Here we search 15 crystals of space group P-4m2 for a volume per atom of 31.0 Å³, to within 0.7 Å³. Each candidate is calculated in turn with AM05, using SIESTA 5.4.2. The table below gives the known mean atomic mass of each candidate.

```
candidate   mean atomic mass (u)
GaAlAs2                    61.64
Al2GaInN4                  36.82
TiGeO4                     30.75
CdHgS2                     94.28
KMgScN2                    27.27
AlBP2                      24.93
GaAlP2                     39.66
In2SbP                     95.59
GaAlSb2                    85.06
Ge3Sn                      84.15
Al4AsP3                    34.47
In2PN                      68.66
GaInP2                     61.62
Rb3K3Au2O2                 79.96
YGaAs2                     77.12
```

The choice is guided by a trend seen earlier for crystals of space group P-4m2: those with a higher mean atomic mass tend to have a larger volume per atom. We start with Ge3Sn. Its volume per atom comes out at 26.4 Å³. Below target. Next is In2SbP, chosen for its higher mean atomic mass (95.59 u), and it gives 30.5 Å³. With 30.5 Å³, the crystal In2SbP meets the target. That took two runs in total.